# The lattice parameter c of NiPdPt2Si4 (Pm) as a function of pressure: locating a target value

We look for the pressure that brings the lattice parameter c of NiPdPt2Si4 (Pm) to 5.8463 Å, allowing a tolerance of 0.0040 Å. The calculations use LDA in SIESTA 5.4.2. Calculations are available only at 0, 2, 4 and 8 GPa, so the answer has to be one of these settings.

We begin at 0 GPa and obtain 5.8821 Å. The value so far is too high. Since pressure usually shortens the lattice parameters, the next setting to try is 2 GPa, which gives 5.8628 Å. Drawing a straight line through the last two results, we expect the target near 3.7 GPa. We therefore run at 4 GPa, the closest available setting, and obtain 5.8438 Å. This is within the tolerance, so the search ends here.